## Which of the crystals that contain ruthenium meets a target formation energy

Calculations with PBEsol in VASP search 10 crystals that contain ruthenium for a formation energy of -0.8575 eV/atom, within 0.0400 eV/atom, one candidate at a time. Earlier calculations give the mean nearest-neighbour distance of each candidate, as the table below lists.

<table>
<tr><th>candidate</th><th>structure</th><th>mean nearest-neighbour distance (Å)</th></tr>
<tr><td>Al4NiRhRu2</td><td>Pmm2</td><td>2.520</td></tr>
<tr><td>Al3NiRhRu</td><td>P4mm</td><td>2.528</td></tr>
<tr><td>NiRuGe2</td><td>Heusler</td><td>2.581</td></tr>
<tr><td>CoRu</td><td>R-3m</td><td>2.545</td></tr>
<tr><td>Ta2AgRu</td><td>I4/mmm</td><td>2.819</td></tr>
<tr><td>AlRu2Mo3</td><td>P4/mmm</td><td>2.695</td></tr>
<tr><td>SrZrRu2O6</td><td>Fm-3m</td><td>2.095</td></tr>
<tr><td>LaRu4Sb12</td><td>Im-3</td><td>2.656</td></tr>
<tr><td>Ti2RuSi2</td><td>P4/mbm</td><td>2.444</td></tr>
<tr><td>NbRu</td><td>P4/mmm</td><td>2.724</td></tr>
</table>

The choice follows a trend from earlier results for crystals that contain ruthenium: those with a larger mean nearest-neighbour distance mostly have a higher formation energy.

First in line is NbRu, with a calculated formation energy of -0.1801 eV/atom. The value lies above the target, and Ti2RuSi2, with a smaller mean nearest-neighbour distance of 2.444 Å, comes next. The calculation yields -0.8420 eV/atom. This matches the target of -0.8575 eV/atom, and the search stops after two runs.